Finding the biaxial strain in the (001) plane that gives SnO2 (P4_2/mnm) a chosen minimum direct gap

We want the minimum direct gap of SnO2 (P4_2/mnm) to come to 0.587 eV, give or take 0.010 eV, by changing the biaxial strain in the (001) plane. Each run is a calculation with PBE in VASP 6.6.1. Only the following settings are available for runs: -2, -1, 0, +1 and +2 %.

At 0 %, the starting point, the result is 0.632 eV.

This is too high, and one run cannot tell us which way to go. A second run at -2 % gives 0.799 eV.

A straight line through the last two runs reaches the target at about +0.5 %. The nearest available setting is +1 %, which gives 0.559 eV.

The available settings 0 % and +1 % are neighbours, and the target of 0.587 eV lies between their results, yet neither result is within the tolerance. The closest of the two is +1 %, with 0.559 eV. A straight line between the two results reaches the target at about +0.6 %.